### Finding the biaxial strain in the (001) plane that gives Pb5Te3Se2 (C2/m) a chosen volume per atom

At which biaxial strain in the (001) plane does the volume per atom of Pb5Te3Se2 (C2/m) reach 31.855 Å³, to within 0.040 Å³? We answer this with PBEsol calculations in VASP. Runs are possible only at the following settings: -1, -0.5, 0, +0.5 and +1 %.

We start at 0 % and obtain 31.437 Å³. Our value is too low. It is known that stretching a crystal usually gives it more volume. Following that, we try +0.5 % and obtain 31.656 Å³.

A straight line through the two latest results hits the target at about +0.95 %. The closest setting is +1 %, with a result of 31.875 Å³. That is within the tolerance, which ends the search after three runs.